### Setting the formation energy of TiCrCl6 (single layer) through the share of Cl replaced by Br

At which share of Cl replaced by Br does the formation energy of TiCrCl6 (single layer) reach -1.3056 eV/atom, within 0.0100 eV/atom? PBEsol calculations in VASP answer this. Calculations are available only at the following settings: 0, 33.3, 50, 83.3 and 100 %.

The search begins at 83.3 %, with a result of -1.1837 eV/atom. Since the value is too high and its trend unknown, a second run is made at 100 %. It yields -1.1419 eV/atom.

A straight line through the last two runs reaches the target at about 35 %. The nearest available setting, 33.3 %, gives -1.3104 eV/atom. The value falls inside the tolerance around the target, -1.3056 eV/atom, and the search ends.